Here we search 10 crystals that contain tellurium for a density of 2.852 g/cm³, allowing 0.200 g/cm³ either way. Every calculation is a PW91 run in GPAW, made for one candidate before moving on. The known mean atomic masses of the candidates are these.

```
candidate          mean atomic mass (u)
Hg4TeSeS2 (P3m1)                  134.1
PbTe (rock salt)                  167.4
ScGeSbTe4 (I-4m2)                 107.1
Mg4TeSeS2 (P3m1)                   46.0
Zn4TeSeS2 (P3m1)                   66.5
Pb2TeS (R-3m)                     143.5
CdPbTeSe (Pmm2)                   131.5
GaTe (CsCl type)                   98.7
Li2Be2TeC (P4mm)                   28.6
Cd4TeSeS2 (P3m1)                   90.0
```

Previous results for crystals that contain tellurium suggest that a higher mean atomic mass generally accompanies a higher density. The choice of candidate is guided by this.

We begin with Pb2TeS, and its density is found to be 7.752 g/cm³. That is too high, so we turn to a crystal with a lower mean atomic mass: Mg4TeSeS2, whose mean atomic mass is 46.0 u. It gives 2.886 g/cm³. This crystal is therefore the one we wanted, found after two runs.